Matching a required mean nearest-neighbour distance among crystals of three elements

The search is for a crystal among 13 crystals of three elements whose mean nearest-neighbour distance is 2.568 Å, within 0.020 Å. Candidates are calculated one at a time with HSE12s in the unnamed code. The mean atomic mass of each candidate is already known and is listed below.

| candidate | structure | mean atomic mass (u) |
|---|---|---|
| SrRhAs | P6_3/mmc | 88.5 |
| Cu4AuSn | C2 | 95.0 |
| NiAgSn | I4/mmm | 95.1 |
| BaGa3Pt | I4mm | 108.3 |
| BaZn3O4 | Cmmm | 49.7 |
| VNi4Mo | Pmmn | 63.6 |
| SrCd2O3 | Cmmm | 60.1 |
| TiWSi4 | F222 | 57.3 |
| NiAuSn | I4/mmm | 124.8 |
| Ca4As2O | I4/mmm | 46.6 |
| Nb2CrMo3 | R-3m | 87.6 |
| Ti2Pb2O5 | P4/mmm | 65.6 |
| Al2NiPt | Heusler | 76.9 |

For crystals of three elements, previous results indicate that the mean nearest-neighbour distance is mostly larger where the mean atomic mass is higher. The search uses this to select candidates.

The search starts with SrRhAs, which gives 2.706 Å. Since the value is too high, Al2NiPt is chosen next for its lower mean atomic mass of 76.9 u. It yields 2.571 Å. The result agrees with 2.568 Å within the tolerance, which identifies this crystal as the one sought.